The aim is to find the biaxial strain in the (0001) plane at which the density of Si6GeSn2C7 (P3m1) reaches 4.504 g/cm³, within 0.008 g/cm³. Calculations with PBE in VASP are used to answer this. The choice is limited to 0, +0.8, +1.6 and +2.4 %, because runs were possible only at these settings.

A first run at +2.4 % results in 4.335 g/cm³. Up to this point the value was too low. It is known that stretching a crystal usually lowers its density, so the search moved to +1.6 % and obtained 4.391 g/cm³.

The last two runs give a linear estimate of about -0.01 %. The nearest setting to this is 0 %, where the result is 4.500 g/cm³. The result lies close enough to 4.504 g/cm³ to count as a match, and the search stopped here.

All of these runs are collected in the following table in the order they were carried out.

| strain (%) | density (g/cm³) |
|---|---|
| 2.4 | 4.335 |
| 1.6 | 4.391 |
| 0 | 4.500 |